### Tuning the band gap of Zn2SeS (P3m1) by thickness of a film with (11-20) faces

For Zn2SeS (P3m1), the thickness of a film with (11-20) faces is sought that gives a band gap of 3.96 eV, with a tolerance of 0.04 eV. All runs use HSE06@PBE in GPAW. The crystal structures had been relaxed beforehand with PBE. No setting other than 3.9, 5.9, 7.9 and 9.9 Å can be used in the runs.

Starting at 5.9 Å, the calculation yields 3.45 eV. The value falls short of the target, and one run does not show which way to go, so 9.9 Å is tried next. It gives 3.12 eV. Wrong direction. A run on the opposite side, at 3.9 Å, returns 3.94 eV. With this result inside the tolerance, the search is concluded.